Goal: a density of 7.15 g/cm³ for Ba2NbBiO6 (P4/mmm), within 0.02 g/cm³, by tuning the pressure. Calculations: PBE in Quantum ESPRESSO 7.5. For this, I am restricted to runs at 0, 1.5, 3, 4.5 and 6 GPa.

Run 1 at 1.5 GPa: 6.98 g/cm³. The current value is too low, and pressure raises the density. That points me to 3 GPa, which came out at 7.06 g/cm³. A straight line through the last two runs reaches the target at about 4.7 GPa. The nearest setting available is 4.5 GPa, which gives 7.14 g/cm³. That meets the target: 4.5 GPa gives 7.14 g/cm³, after three runs in total.